Among 13 crystals that contain indium, one is sought whose band gap equals 1.45 eV to within 0.06 eV. Candidates are calculated one by one with LAK in VASP 6.6.1. The structures used here are those obtained by relaxation with PBE. The mean atomic mass of each candidate is already known and is listed below.

```
candidate          mean atomic mass (u)
Mg2InAu (Pmm2)                       90
Al5In2As5P2 (R3m)                    57
GaInN2 (P4/mmm)                      53
InPb2BiO6 (Fm-3m)                    83
In4Bi3Sb (Pmma)                     151
AlGaIn2As4 (Pm)                      78
In3AsP2 (I-4m2)                      80
InBP2 (P-4m2)                        47
AlGaIn2N4 (Aem2)                     48
In2O3 (R3m)                          56
In4SbN3 (P3m1)                       78
HfIn2SiO7 (Cm)                       50
GaIn4As3N2 (R3m)                     78
```

Earlier results for crystals that contain indium show that those with a higher mean atomic mass mostly have a smaller band gap. This guides the choice.

The first candidate is GaIn4As3N2. Its band gap comes out as 0.00 eV. Since the value is too low, the search moves to a lower mean atomic mass. AlGaIn2N4, with 48 u, gives 1.51 eV. This crystal fulfils the condition. The search ends after two runs.